## Screening crystals of space group I4/mmm by their net spin moment per atom

We wish to identify which of 11 crystals of space group I4/mmm comes within 0.1 μB of a net spin moment per atom of 0.9 μB. Each candidate is calculated separately in VASP with PBEsol+SOC. The geometry of each crystal was fixed in advance by a relaxation with r2SCAN.

The table below lists the density of states near the Fermi level of each candidate, as known from earlier calculations.

\begin{tabular}{lr}
\hline
candidate & DOS within 0.2 eV of the Fermi level (states/eV per atom) \\
\hline
LiNi8 & 1.57 \\
MnCo5Ni2 & 1.20 \\
Ti3Cu4 & 0.52 \\
MnCo5Pt2 & 1.24 \\
Sr2VO4 & 0.32 \\
MnCo5Pd2 & 1.07 \\
FeCo4Ni4 & 1.04 \\
Sc2Zn4FeGe2 & 0.45 \\
La2NiO4 & 0.24 \\
Ti3Co4 & 1.24 \\
Fe2NiPt5 & 1.06 \\
\hline
\end{tabular}

Among crystals of space group I4/mmm, a higher density of states near the Fermi level has mostly gone together with a larger net spin moment per atom in earlier results. This helps us decide which candidate to try next.

1. The first candidate is MnCo5Ni2, with a calculated net spin moment per atom of 1.5 μB.
2. The result lies above the target. We therefore turn to Ti3Cu4, which has a lower density of states near the Fermi level of 0.52 states/eV per atom, and obtain 0.1 μB.
3. A straight line through the last two results places the target at a density of states near the Fermi level of about 0.91 states/eV per atom. Of the remaining candidates, FeCo4Ni4 comes nearest, with 1.04 states/eV per atom, and it gives 1.3 μB.

After three runs, the search can be brought to a close. The results so far, read together with the guiding rule, place the density of states near the Fermi level of the wanted crystal between 0.52 states/eV per atom and 1.04 states/eV per atom. None of the candidates not yet tried lies in this interval. The nearest value obtained was that of FeCo4Ni4, at 1.3 μB.